Which of 11 crystals of three elements has a density of 6.6 g/cm³, to within 0.2 g/cm³? To answer this, the density is calculated with rev-vdW-DF2 in CP2K 2026.2 for one candidate at a time. The following table lists the candidates together with their known mean atomic mass.

```
candidate          mean atomic mass (u)
Ag6SnSb (Pmm2)                    111.0
CsBiF4 (R-3m)                      69.6
ZrSnS4 (P2/m)                      56.4
WSeS (Pm)                          98.3
LiBS2 (P3m1)                       20.5
MgSc2Se4 (spinel)                  61.4
B3AsP2 (Imm2)                      28.2
RuSnN2 (R3m)                       61.9
TiSi2C3 (Imm2)                     23.3
Sn2PN (R-3m)                       70.6
TiNbMo2 (Imm2)                     83.2
```

Among crystals of three elements, a higher mean atomic mass has in earlier results mostly gone together with a higher density. The search draws on this tendency.

For TiSi2C3, the first candidate, the calculation yields 3.4 g/cm³. To raise the result, the search moves to a higher mean atomic mass, selecting MgSc2Se4 (61.4 u). The value obtained is 4.0 g/cm³. This result is too low, so a crystal with a higher mean atomic mass is taken next: WSeS, with a mean atomic mass of 98.3 u. It gives 8.3 g/cm³. A straight line through the last two results places the target at a mean atomic mass of about 83.7 u. Of the remaining candidates, TiNbMo2 comes closest, with 83.2 u, and gives 8.5 g/cm³. With TiNbMo2, the result moves away from the target, in contrast to what the rule of thumb suggests. Since the mean atomic mass is clearly not decisive by itself, the search is continued. To lower the result, the search moves to a lower mean atomic mass, selecting RuSnN2 (61.9 u). The value obtained is 6.6 g/cm³. Accordingly, this is the crystal that was looked for, and no further candidates need be examined.